Target mean nearest-neighbour distance: a search among crystals of three elements

This workflow searches 15 crystals of three elements for a mean nearest-neighbour distance of 2.6373 Å, accepting results within 0.0500 Å. Each candidate is calculated in turn with PBE in the unnamed code.

Below, the candidates are listed together with their mean atomic mass, which is known beforehand.

| candidate | mean atomic mass (u) |
|---|---|
| ZnCd5Se6 (R3) | 91.77 |
| GaIn4Sb5 (I-4m2) | 113.78 |
| Ge2Se6C (C222) | 70.12 |
| AgNO3 (R-3c) | 33.97 |
| SiGeO4 (Cmmm) | 27.45 |
| InNi2As (Pmn2_1) | 76.78 |
| GaB3As4 (R3m) | 50.23 |
| CoNi3Si8 (Pm-3m) | 38.31 |
| VMoN2 (P4/mmm) | 43.73 |
| Ti3TaO8 (P2/m) | 37.71 |
| ZnCo4Pb (P-6m2) | 84.72 |
| Ge2BC2 (I4/mmm) | 36.02 |
| La4Bi3Sb (Pm-3m) | 163.04 |
| Al4Ni3Pt (Pm) | 59.89 |
| DyRuSi (Pnma) | 97.22 |

Among crystals of three elements, a higher mean atomic mass has mostly gone with a larger mean nearest-neighbour distance in earlier results. The search uses this to decide which candidate to try. First, VMoN2 is calculated, giving 2.1184 Å. The result lies below the target. We therefore move to a higher mean atomic mass and try ZnCd5Se6 (91.77 u), which gives 2.5987 Å. This crystal meets the target of 2.6373 Å, which concludes the search after two runs.